Setting the strain along [1-100] under uniaxial stress to hit a target volume per atom for NiPd (P-3m1)

I looked for the strain along [1-100] under uniaxial stress at which NiPd (P-3m1) has a volume per atom of 13.386 Å³, within 0.004 Å³. The runs used PBE in VASP 6.6.1. The calculations can only be done at -2.25, -1.5, -0.75 and 0 %, so those are the values to pick from.

The first run, at -1.5 %, gave 13.325 Å³. The value is too low. From physics, stretching a crystal usually gives it more volume. So the next run uses 0 %. The result is 13.383 Å³. This lies within the tolerance of the target. The search took two runs.